**Looking among crystals that contain hafnium for one with a given formation energy**

The search covers 13 crystals that contain hafnium, looking for a formation energy of -0.57 eV/atom within 0.10 eV/atom, and each candidate is calculated individually with r2SCAN in VASP 6.6.1.

Here are the values of mean nearest-neighbour distance for the candidates, all from earlier calculations:

| candidate | mean nearest-neighbour distance (Å) |
|---|---|
| Hf4Ta2NbC7 (C2/m) | 2.259 |
| Hf3CN2 (C2/m) | 2.253 |
| Hf8C3N3 (Cm) | 2.238 |
| Hf2NbNiSi4 (Pm) | 2.448 |
| HfTi2VO8 (Cm) | 1.863 |
| Zr2HfGeO8 (Amm2) | 1.957 |
| Sr2ZrHfO6 (Pmm2) | 2.205 |
| HfZnN2 (R-3m) | 2.210 |
| ZrHfGe2O8 (C222) | 1.925 |
| Hf5SN5O (Cm) | 2.193 |
| HfTiCN (I-4m2) | 2.204 |
| HfTa2Nb2Ge5 (R3m) | 2.614 |
| SrHfFe2O6 (R3) | 2.012 |

In earlier results for crystals that contain hafnium, those with a larger mean nearest-neighbour distance have mostly had a higher formation energy as well, and this guides the choice here.

First up is Hf8C3N3, with a result of -1.37 eV/atom.

The result is too low, so a crystal whose mean nearest-neighbour distance is larger comes next. That is Hf2NbNiSi4 (2.448 Å), which gives -0.53 eV/atom.

This crystal fits the requirement, so no further candidates need to be checked.